Search among crystals that contain carbon for a target minimum direct gap

We searched 8 crystals that contain carbon for one with a minimum direct gap of 5.3 eV (within 0.2 eV). Candidates were calculated one after another with HSE12s in the unnamed code. Structure relaxation had been done in advance, with HSE06+D3. For each candidate, the mean atomic mass was known beforehand:

\begin{tabular}{lr}
\hline
candidate & mean atomic mass (u) \\
\hline
CO2 (Pbcn) & 14.67 \\
H4CSN2 (P-42\_1m) & 9.51 \\
H4SeCN2 (P-42\_1m) & 15.38 \\
H2C9S2I2N2 (P-1) & 26.83 \\
CS2 (Pbcn) & 25.38 \\
Se2C (Pbcn) & 56.65 \\
Te2C (Pbcn) & 89.07 \\
H4CN2O (P-42\_1m) & 7.51 \\
\hline
\end{tabular}

Earlier results had shown that, for crystals that contain carbon, the mean atomic mass and minimum direct gap mostly move in opposite directions, a higher mean atomic mass going with a smaller minimum direct gap. This informed the choice.

For Te2C, the first candidate, the result was 1.5 eV.

The value was below the target. We moved to a lower mean atomic mass and took Se2C (56.65 u), which gave 3.1 eV.

Joining the last two results by a straight line gave a mean atomic mass of about 12.07 u. We took H4CSN2, the nearest remaining candidate at 9.51 u, and got 5.2 eV.

So this was the crystal in question, found after three runs.